### Screening crystals that contain gallium for a target elastic constant C44

The elastic constant C44 of 9 crystals that contain gallium is to be calculated with PET-OMat-S in UPET, one candidate at a time, until one meets 42 GPa within 2 GPa.

Values of the volume per atom from earlier calculations are available for all candidates and appear in the table that follows.

| candidate | structure | volume per atom (Å³) |
|---|---|---|
| AlGa5As6 | R3 | 23.8 |
| Ga2InAsN2 | P3m1 | 16.8 |
| Al3Ga2SbAs4 | I-4m2 | 24.9 |
| Al4GaP5 | R3m | 20.9 |
| GaCo3N | Pm-3m | 10.5 |
| Ga3In4As7 | R3m | 27.2 |
| AlGa5Sb3P3 | R3 | 25.4 |
| Sc3Al3Ga2Ru | P-62m | 17.8 |
| MnGa4Ir3 | Im-3m | 13.9 |

Since earlier results for crystals that contain gallium show a larger volume per atom mostly accompanying a lower elastic constant C44, the search among them relied on this tendency.

For the first candidate, Ga3In4As7, the calculation gives 25 GPa. The result is below the target, so AlGa5As6, with a smaller volume per atom of 23.8 Å³, is calculated next and gives 32 GPa. Following a linear estimate of about 18.9 Å³ for the volume per atom, we choose Sc3Al3Ga2Ru, the closest remaining candidate at 17.8 Å³, and obtain 80 GPa. From the last two results, a linear estimate suggests a volume per atom of about 22.6 Å³. Among the remaining crystals, Al4GaP5 (20.9 Å³) lies nearest and gives 43 GPa. This crystal therefore meets the target of 42 GPa, which completes the search after four runs.